## Volume per atom of TiO2 (I4_1/amd) as a function of biaxial strain in the (001) plane

The aim here is to find the biaxial strain in the (001) plane at which TiO2 (I4_1/amd) has a volume per atom of 11.87 Å³, within 0.01 Å³. The volume per atom was calculated with PET-OMat-S in UPET 0.3.1. Only the settings -2, -1, 0, +1 and +2 % are accessible in these calculations.

Starting at 0 %, we obtain 11.72 Å³. Our value is too low. We know that stretching a crystal usually gives it more volume, so the next setting to try is +2 %, and it yields 11.87 Å³. That result lies within the tolerance, so the search stops after two runs.